Matching a required longitudinal speed of sound within a set of crystals that contain nickel

Among 13 crystals that contain nickel, one with a longitudinal speed of sound of 6.479 km/s (within 0.090 km/s) is sought. Candidates are calculated one after the other with MACE-MPA-0 in MACE 0.3.16.

From earlier calculations, volume per atom is available for every candidate and is given in the table below.

```json
[
  {"candidate": "MnFe2Ni6Pd3", "structure": "Pmm2", "volume per atom (Å³)": 12.571},
  {"candidate": "Hf2MnNi", "structure": "P4/mmm", "volume per atom (Å³)": 15.855},
  {"candidate": "LaNi4Au", "structure": "P-6m2", "volume per atom (Å³)": 16.023},
  {"candidate": "Ni2IrSi6", "structure": "I4/mmm", "volume per atom (Å³)": 14.163},
  {"candidate": "FeNiRu2", "structure": "C2/m", "volume per atom (Å³)": 12.813},
  {"candidate": "Fe3Ni2", "structure": "C2/m", "volume per atom (Å³)": 11.581},
  {"candidate": "Co3Ni", "structure": "I4/mmm", "volume per atom (Å³)": 10.953},
  {"candidate": "MnFe2Ni7Pd2", "structure": "Pmm2", "volume per atom (Å³)": 12.127},
  {"candidate": "MgNi5Te6", "structure": "P-31m", "volume per atom (Å³)": 19.896},
  {"candidate": "InNiSb", "structure": "half-Heusler", "volume per atom (Å³)": 20.878},
  {"candidate": "Y3ScNi4Sb4", "structure": "P-43m", "volume per atom (Å³)": 20.982},
  {"candidate": "NiPd", "structure": "P4mm", "volume per atom (Å³)": 13.260},
  {"candidate": "Ni2Pt2Si3Ge", "structure": "Pm", "volume per atom (Å³)": 14.170}
]
```

Since earlier results for crystals that contain nickel show that a lower longitudinal speed of sound is mostly found together with a larger volume per atom, the candidates were chosen accordingly.

A first calculation for Ni2IrSi6 yields 6.123 km/s.

As the result is below the target, FeNiRu2 was chosen next for its smaller volume per atom (12.813 Å³). This gives 5.941 km/s.

The rule of thumb fails for FeNiRu2, whose result is further from the target. This shows that volume per atom is not the whole story, and the search continues. To bring the result up, Fe3Ni2 was tried, having a smaller volume per atom of 11.581 Å³. It gives 5.516 km/s.

Against expectation from volume per atom, the result for Fe3Ni2 is further off. Thus volume per atom is not all that counts, and the search proceeds. To bring the result up, Co3Ni was tried, having a smaller volume per atom of 10.953 Å³. It gives 6.435 km/s.

The search therefore stops here, since this is the crystal that was sought.